Question: at which strain along [001] under uniaxial stress does the uniaxial stress of WSnO5 (Pmc2_1) reach -0.7 GPa, within 0.1 GPa? Calculations with r2SCAN+SOC in the unnamed plane-wave code are used to answer it. Runs are available only at -2, -1, +1 and +2 %.

First, at +2 %: 0.7 GPa.
So far the value is too high, and more stretching needs more tensile stress. On that basis -1 % is next. Outcome: -0.4 GPa.
The next setting comes from a straight line through the last two runs, which hits the target at roughly -1.8 %. Nearest available is -2 %, with -0.7 GPa.
That is within tolerance of the target, so the search stops here.